## Finding the biaxial strain in the (001) plane that gives CrFeNi2 (Pmmm) a prescribed volume per atom

At what biaxial strain in the (001) plane does the volume per atom of CrFeNi2 (Pmmm) come to 11.24 Å³? A result within 0.02 Å³ is accepted, and each run is made with SevenNet-l3i5 in SevenNet. It is assumed that runs are possible at -1.6, -0.8, 0, +0.8 and +1.6 % and at no other settings.

The search is begun at 0 %, where 11.06 Å³ is found. The next setting is fixed by the observation that stretching a crystal usually gives it more volume. As the present value is too low, the run is made at +1.6 %. It gives 11.24 Å³. Since this lies within the tolerance, no further run is needed.